### Tuning the volume per atom of ZnS (wurtzite) by biaxial strain in the (11-20) plane

Calculations with PBEsol in GPAW serve to establish the biaxial strain in the (11-20) plane at which ZnS (wurtzite) attains a volume per atom of 18.6 Å³, within 0.1 Å³. The available runs are restricted to the settings -3, -1.5, 0, +1.5 and +3 %.

A first calculation at 0 % gives 19.2 Å³. As the current value is too high and stretching a crystal usually gives it more volume, the search moves to -3 %. The result there is 18.6 Å³. This meets the target within the tolerance, and the search is concluded.